Goal: the biaxial strain in the (100) plane at which the mean nearest-neighbour distance of Si3Ge5Sn2 (I-4m2) reaches 2.4785 Å, within 0.0020 Å. Calculations with PBEsol in VASP 6.6.1 answer this. At present, runs can be done only at -1.5, 0, +1.5 and +3 %.

The first run, at +3 %, gives 2.5030 Å.

The value so far is too high. Since stretching a crystal usually moves its atoms apart, the next run used 0 %, which gave 2.4779 Å.

That lies within tolerance of the target of 2.4785 Å. The search ends after two runs.